Calculations with PBEsol, performed in VASP 6.6.1, are used to find the strain along [001] under uniaxial stress that brings the uniaxial stress of GaInN2 (P-4m2) to 3.10 GPa within 0.30 GPa. The set of settings for which runs are possible is limited to -2.4, -1.2, +1.2 and +2.4 %.

A first run at +1.2 % gives 1.50 GPa. It is known that more stretching needs more tensile stress. With the value so far too low, +2.4 % was therefore calculated next, giving 3.14 GPa. This is within the tolerance of the target, 3.10 GPa, and the search was ended after two runs. By interpolating between the calculated points, a setting of about +2.37 % is estimated for a value of exactly 3.10 GPa.